I wanted the pressure at which GaAlSb2 (P-4m2) has a minimum optical phonon frequency of 56.96 cm⁻¹, to within 0.50 cm⁻¹. To find it, I ran PBE in GPAW. The only settings available for runs are 0, 1, 2 and 4 GPa.

Starting at 0 GPa, I get 59.19 cm⁻¹. The next run uses 1 GPa and gives 56.87 cm⁻¹. I chose it because the first run, made at the extreme setting, gave a result that was too high, so only settings on one side were left. That is within the tolerance, so the search ends here. If I interpolate between runs, the setting for exactly 56.96 cm⁻¹ is about 0.96 GPa.